Dependence of the mean nearest-neighbour distance of PtSeS (single layer) on share of Se replaced by Te

The question addressed is at which share of Se replaced by Te the mean nearest-neighbour distance of PtSeS (single layer) comes to 2.479 Å, within 0.004 Å. It is answered with PBE calculations in VASP. The available settings are limited to 0, 33.3, 66.7 and 100 %.

A value of 2.540 Å results from the initial run at 100 %.

The first run was made at one end of the available settings, and its value was too high. Only settings on one side remain, so 33.3 % was run next. It gave 2.479 Å.

The result is close enough to 2.479 Å, so the search is ended. In total, two runs were made.